Goal: find the biaxial strain in the (010) plane that brings the minimum direct gap of ZrO2 (Pca2_1) to 4.12 eV, give or take 0.01 eV. Method: PBEsol, code: VASP. The setup allows runs at -3, -1.5, 0, +1.5 and +3 % and at nothing in between.

Our first setting is −1.5 %. It gives 4.04 eV. That is too low, and a single run does not tell us which way to go, so we make a second run at 0 %. It gives 3.96 eV. A linear estimate from the last two runs points to about −3.0 %. We run at the closest available setting, −3 %, and get 4.12 eV. Target reached: −3 % gives 4.12 eV, close enough to 4.12 eV.